At which strain along [001] under uniaxial stress does the uniaxial stress of Si2GeO6 (C222) reach 0.62 GPa, within 0.09 GPa? We answer this with rigid-ion Morse calculations in LAMMPS 22 Jul 2025. The available settings are -1, -0.5, +0.5 and +1 %. No other settings can be run.

At +0.5 %, the first run gives 0.44 GPa. The value so far is too low. Since more stretching needs more tensile stress, the next setting is +1 %. It gives 0.89 GPa. The target of 0.62 GPa lies between the results for +0.5 % and +1 %, which are neighbouring settings. Neither result is within the tolerance. The closest is +0.5 %, with 0.44 GPa. A straight line between the two results reaches the target at about +0.70 %.